For NaLiCu2Se2 (P4mm), we seek the strain along [001] under uniaxial stress at which the minimum direct gap equals 0.291 eV within 0.004 eV, using PBEsol calculations in VASP 6.6.1. For reference, the available settings are -3, -1.5, 0, +1.5 and +3 %, and no others.

Starting at 0 %, the calculation gives 0.311 eV. This is too high. One run does not show which way to go, so a second run is made at +3 %. It gives 0.269 eV. A linear estimate from the last two runs puts the target near +1.4 %. The closest setting that can be used is +1.5 %, and it gives 0.289 eV. The value is now close enough to 0.291 eV, and the search ends after three runs.